Screening of crystals of space group P4/mmm for a specified quasiparticle mass enhancement

To find which of 10 crystals of space group P4/mmm reaches a quasiparticle mass enhancement of 1.317 to within 0.020, candidates were calculated in turn using PBEsol+DMFT as implemented in w2dynamics 1.1.5 on the bands of Quantum ESPRESSO 7.5. The underlying structures are those obtained from an earlier relaxation with r2SCAN. The calculations assume a paramagnet at 600 K.

Earlier calculations give the maximum lasting d-shell moment for each candidate, as shown below.

| candidate | max. lasting moment of a d shell (μB) |
|---|---|
| InAuPd2 | 0.015 |
| PdPt | 0.088 |
| Ti2AlW | 0.106 |
| TaNbB2 | 0.043 |
| NbAl5Ni4 | 0.072 |
| Ru4SiGe | 0.232 |
| NiPt3Si4Ge4 | 0.034 |
| TiAlAg2 | 0.629 |
| Al2Ru | 0.052 |
| In2Co | 0.215 |

Earlier results for crystals of space group P4/mmm show that those with a larger maximum lasting d-shell moment mostly have a larger quasiparticle mass enhancement, and this trend guided the choice.

1. Starting with Al2Ru, the calculation gives a quasiparticle mass enhancement of 1.076.
2. As the value is below the target, Ru4SiGe is chosen next for its larger maximum lasting d-shell moment of 0.232 μB, and it gives 1.308.

This crystal is therefore the one that was sought, and the search ended there.